## Tuning the density of LaYAl2O6 (R32) by strain along [0001] under uniaxial stress

Calculations with PBE in Quantum ESPRESSO are used to find the strain along [0001] under uniaxial stress at which the density of LaYAl2O6 (R32) comes to 5.86 g/cm³, to within 0.01 g/cm³. Calculations are available only at -2, -1, 0, +1 and +2 %.

The first run, at 0 %, gives 5.79 g/cm³. So far the result is too low. It is known that stretching a crystal usually lowers its density. The search therefore moves to −2 %, and the result there is 5.86 g/cm³. With this result inside the tolerance, the search is complete after two runs.